**Picking a crystal with a given electron affinity from films that contain phosphorus**

The question here is which of 8 films that contain phosphorus has an electron affinity of 4.530 eV, within 0.060 eV. We calculate the electron affinity for one candidate at a time with PBEsol in VASP 6.6.1.

Earlier calculations give the band gap for each candidate:

```
candidate,crystal structure,film,band gap (eV)
Zn2GaPN4(100),I-4,11.1 Å,0.813
Ga3Sb2P(100),Imm2,4.2 Å,1.183
Al2In2PN3(010),Cm,3.5 Å,1.989
Ga4SbAsP2(11-20),R3m,10.0 Å,0.570
Al2InAs2P(100),I-4m2,4.1 Å,1.528
In5As2P3(11-20),R3m,4.2 Å,1.624
AlGa2In3As3P3(010),Cm,6.1 Å,0.412
Al3Ga2P5(010),Cm,5.8 Å,0.393
```

Among films that contain phosphorus, a larger band gap has mostly gone together with a smaller electron affinity in earlier results, which helps guide the choice here.

First up is Ga4SbAsP2(11-20), with an electron affinity of 4.305 eV.

Since that falls short, we go for a smaller band gap. Al3Ga2P5(010), with a band gap of 0.393 eV, gives 5.195 eV.

A straight line through the last two results puts the target at a band gap of about 0.525 eV. Of the candidates left, AlGa2In3As3P3(010) comes nearest (0.412 eV), and it gives 4.842 eV.

The search ends here. From the numbers so far and the rule guiding the search, the crystal we want needs a band gap somewhere between 0.412 eV and 0.570 eV. None of the candidates still untested falls in that range, so we are stopping. The best we saw was Ga4SbAsP2(11-20), with 4.305 eV.